This entry determines, by calculations with PET-OMAD-S in UPET, the share of Cl replaced by H that brings the transverse speed of sound of KCl (rock salt) to 2.587 km/s within 0.020 km/s. Runs can be performed only at 0, 25, 50, 75 and 100 %.

At 100 %, the starting point, the result is 2.670 km/s. At the extreme setting used first, the value was too high. This leaves only the settings on one side to be tried. The run at 50 % gives 2.420 km/s.

A straight line through the last two runs reaches the target at about 83 %. The nearest available setting, 75 %, gives 2.580 km/s. This falls within the tolerance of the target, so the search ends.

The runs described above are listed below in the order in which they were carried out.

| share replaced (%) | transverse speed of sound (km/s) |
|---|---|
| 100 | 2.670 |
| 50 | 2.420 |
| 75 | 2.580 |